Screening of crystals that contain zinc by band gap

Target for this search: a band gap of 0.79 eV, within 0.09 eV, among 15 crystals that contain zinc. The candidates are calculated one by one with LDA in CP2K. Prior to these calculations, all structures had been relaxed using r2SCAN.

The candidates and their known values of the mean atomic mass are listed below.

```
candidate,structure,mean atomic mass (u)
Zn3Hg3TeS5,P3m1,90.48
ZnCdO2,I4_1/amd,52.45
ZnCr2O4,spinel,33.34
Zr2Zn4SiGeN8,P1,41.05
ZnMoN2,P-6m2,47.34
ZnS,P6_3mc,48.72
ZnAg3,P6_3/mmc,97.25
CaMg2ZnCd2Se6,Cm,71.06
ZnAlGaO4,Imma,32.30
ZnGeN2,R-3m,41.51
Zr6ZnSb2,P-62m,95.14
ZnMoN2,P3m1,47.34
Zn2AlInO5,P6_3/mmc,39.17
Zn2Cd3Sn3O8,C2,59.51
ScZn3InO6,R3m,41.08
```

Among crystals that contain zinc, a higher mean atomic mass has in earlier results mostly gone with a smaller band gap, and the selection is made accordingly.

The first calculation, for ZnMoN2 (P-6m2), yielded 0.00 eV. The value lies below the target. The next calculation was for ZnCr2O4, which has a lower mean atomic mass (33.34 u), and the result was 0.80 eV. The result matches the target of 0.79 eV, so this is the crystal that was looked for. The search took two runs.